Let's find which of 11 crystals of four elements reaches an effective hole mass of 2.38 mₑ, within 0.08 mₑ. The effective hole mass of each candidate comes from PBE in Quantum ESPRESSO, one at a time. The structures weren't relaxed again. They had been relaxed with PBEsol before. Each candidate's minimum direct gap is already known from earlier calculations, and the table shows them.

```
candidate   structure  minimum direct gap (eV)
Al2GaInN4          Pm                    1.674
HfTiPb2O6        I4mm                    2.665
ZrHfSi2O8       I-4m2                    5.224
Y3Sc2InN6        P2/m                    0.573
ZrHfPb2O6        P4mm                    2.681
ZrHfSn2O6       Fm-3m                    1.780
GaAgTeSe           Cc                    0.311
Zn3GaInO6         R3m                    1.109
Zn2Cd4SeS5       P3m1                    0.750
HfSi2SnO8       I-4m2                    2.871
TiRuBi2O6         R-3                    0.660
```

The choice is guided by earlier results for crystals of four elements, in which a larger minimum direct gap mostly came with a larger effective hole mass.

So we try Zn2Cd4SeS5 first, and the effective hole mass is 0.37 mₑ.

Since that's too low, we look for a larger minimum direct gap. For ZrHfSi2O8 the minimum direct gap is 5.224 eV, and the result is 2.42 mₑ.

This result falls within the tolerance, which makes this crystal the one being looked for.